We seek the biaxial strain in the (0001) plane at which the density of GaInO3 (R-3) reaches 6.662 g/cm³ within 0.005 g/cm³, using calculations with CHGNet 0.3.0 in the chgnet package. Computations were restricted to -0.5, 0, +0.5 and +1 %.

Starting at −0.5 %, the result is 6.700 g/cm³. The result is too high. It is known that stretching a crystal usually lowers its density, which points to 0 %. The run at 0 % gives 6.664 g/cm³. This lies within tolerance, so the search stops after two runs.